### Finding the pressure that gives GeTe (R3m) the wanted minimum optical phonon frequency

Calculations with r2SCAN in VASP were used to determine the pressure for which GeTe (R3m) reaches a minimum optical phonon frequency of 98 cm⁻¹, within 1 cm⁻¹. The available runs are restricted to 0, 1.5, 3, 4.5 and 6 GPa, and intermediate settings were not computed.

The search began at 0 GPa, where the value is 106 cm⁻¹.

With the first run at an extreme setting giving too high a value, there was only one way to go, and 3 GPa was run next, giving 92 cm⁻¹.

A linear estimate from the last two runs points to about 1.7 GPa. We used 1.5 GPa, as near to this as possible, and found 98 cm⁻¹.

This is within the tolerance, which ends the search after three runs.

A complete list of these runs, in the order in which they were made, is given in the table that follows.

\begin{tabular}{lr}
\hline
pressure (GPa) & min. optical phonon at Γ (cm⁻¹) \\
\hline
0 & 106 \\
3 & 92 \\
1.5 & 98 \\
\hline
\end{tabular}